This search goes through 12 copper-doped crystals until one reaches a maximum gap near the Fermi level of 0.69 eV within 0.05 eV. Calculations use PBEsol in the unnamed code, one candidate at a time.

The table lists the distance to the site's neighbours of each candidate, taken from earlier calculations.

```json
[
  {"candidate": "Zn5HgTe5Se", "crystal structure": "P3m1", "defect": "Cu-doped, cell of 36 atoms", "mean distance to neighbours (Å)": 2.5052},
  {"candidate": "TiZnO3", "crystal structure": "R3c", "defect": "Cu-doped, cell of 40 atoms", "mean distance to neighbours (Å)": 2.0881},
  {"candidate": "Ag2S3", "crystal structure": "Fdd2", "defect": "Cu-doped, cell of 30 atoms", "mean distance to neighbours (Å)": 2.2095},
  {"candidate": "ZnGeP2", "crystal structure": "I-42d", "defect": "Cu-doped, cell of 40 atoms", "mean distance to neighbours (Å)": 2.2465},
  {"candidate": "Zr2InPd2Sb", "crystal structure": "I-42d", "defect": "Cu-doped, cell of 24 atoms", "mean distance to neighbours (Å)": 2.6960},
  {"candidate": "AlAgO2", "crystal structure": "P6_3/mmc", "defect": "Cu-doped, cell of 32 atoms", "mean distance to neighbours (Å)": 1.9365},
  {"candidate": "ZnCdSeS", "crystal structure": "Pmm2", "defect": "Cu-doped, +0.75% biaxial strain in the (100) plane, cell of 32 atoms", "mean distance to neighbours (Å)": 2.3463},
  {"candidate": "MgTa2O6", "crystal structure": "P4_2/mnm", "defect": "Cu-doped, cell of 36 atoms", "mean distance to neighbours (Å)": 2.0986},
  {"candidate": "Mg3ZnO4", "crystal structure": "Pm-3m", "defect": "Cu-doped, cell of 32 atoms", "mean distance to neighbours (Å)": 2.1332},
  {"candidate": "ScZnAlO4", "crystal structure": "R3m", "defect": "Cu-doped, −3% biaxial strain in the (0001) plane, cell of 28 atoms", "mean distance to neighbours (Å)": 1.9508},
  {"candidate": "Be3P2", "crystal structure": "Ia-3", "defect": "Cu-doped, cell of 40 atoms", "mean distance to neighbours (Å)": 2.2878},
  {"candidate": "MgTiGeO5", "crystal structure": "Amm2", "defect": "Cu-doped, cell of 48 atoms", "mean distance to neighbours (Å)": 2.1385}
]
```

Previous results for copper-doped crystals show distance to the site's neighbours and maximum gap near the Fermi level moving in opposite directions in most cases, with a larger distance to the site's neighbours usually paired with a smaller maximum gap near the Fermi level. This guides the selection. First, Cu-doped Mg3ZnO4 is calculated, giving a maximum gap near the Fermi level of 1.52 eV. Too high. The next candidate, Cu-doped ZnCdSeS, has a larger distance to the site's neighbours of 2.3463 Å and gives 0.71 eV. It is the crystal that was looked for, found after two runs.